Matching a wanted band gap within films that contain nitrogen

We search 11 films that contain nitrogen for a band gap of 4.583 eV, within 0.100 eV. Each candidate is calculated in turn with r2SCAN in the unnamed plane-wave code.

The table below gives the mean nearest-neighbour distance of every candidate. These values come from earlier calculations.

| candidate | crystal structure | film | mean nearest-neighbour distance (Å) |
|---|---|---|---|
| In6PN5(10-10) | P31m | 5.5 Å | 2.1208 |
| Sc4AlInN6(010) | C2/m | 4.7 Å | 2.1295 |
| ZrHfTiN3(11-20) | P3m1 | 7.8 Å | 2.0957 |
| Ti2Mo2CN(100) | I-4m2 | 8.5 Å | 2.0163 |
| MgGeN2(11-20) | P3m1 | 16.0 Å | 1.8574 |
| ScAlN2(110) | P4/mmm | 17.2 Å | 2.1018 |
| CsKNF(100) | – | 7 Å, K at the surface | 2.3024 |
| SiGeN2O(100) | P2_1 | 19.1 Å | 1.6827 |
| Sc4InN5(110) | I4/mmm | 6.8 Å | 2.2059 |
| ScAlGaN3(11-20) | P3m1 | 8.1 Å | 1.9025 |
| BN(11-20) | wurtzite | 5.1 Å | 1.4601 |

Earlier results for films that contain nitrogen show that those with a larger mean nearest-neighbour distance mostly have a smaller band gap. This guides the choice of candidate. The search begins with In6PN5(10-10), which gives a band gap of 0.902 eV. This is too low. So a crystal with a smaller mean nearest-neighbour distance is next: BN(11-20), with a mean nearest-neighbour distance of 1.4601 Å. It gives 4.559 eV. This crystal meets the target of 4.583 eV. No more candidates need testing.